We searched 11 crystals that contain lutetium for a volume per atom of 19.551 Å³ (tolerance 0.300 Å³), calculating one candidate after another with PBEsol in GPAW.

The candidates with their known mean atomic mass:

| candidate | structure | mean atomic mass (u) |
|---|---|---|
| Lu2InPd2 | P4/mbm | 136 |
| Sr2LuFeO6 | Fm-3m | 50 |
| LuPO4 | P6_222 | 45 |
| Lu5YAl2N2 | I4/mmm | 105 |
| Lu2ScAlO6 | I4/m | 52 |
| LuTlTe2 | R-3m | 159 |
| Lu6ZnInC2 | P4/mmm | 125 |
| LaLuTa2O8 | C2 | 67 |
| LaLuV2O8 | I-4m2 | 45 |
| KLuF4 | R-3m | 48 |
| LuYF6 | Fm-3m | 47 |

For crystals that contain lutetium, earlier results show that a higher mean atomic mass mostly goes with a larger volume per atom. The choice of candidate follows this.

For Lu2ScAlO6, the first candidate, the volume per atom is 10.867 Å³. The value is too low, so the next candidate, Lu6ZnInC2, has a higher mean atomic mass (125 u). It yields 20.718 Å³. From the last two runs, a linear estimate points to a mean atomic mass of about 116 u. Lu5YAl2N2, with 105 u, is closest among the rest and yields 19.524 Å³. This meets the target of 19.551 Å³, so it is the crystal in question.